Tuning the electronic permittivity of GaAl3N4 (Pm) by biaxial strain in the (010) plane

The target is an electronic permittivity of 4.83 for GaAl3N4 (Pm), with a tolerance of 0.01. The setting varied is biaxial strain in the (010) plane, and each point is calculated with PBEsol in the unnamed code. Runs are restricted to -2, -1, 0, +1 and +2 %, with no intermediate settings possible.

We start at 0 % and obtain 4.86. This is too high, and one run does not show which way to go. A second run at -2 % gives 4.81.

A straight line through the last two results puts the target near -1.2 %. We run the nearest available setting, -1 %, and get 4.83. The tolerance is met, and the search concludes.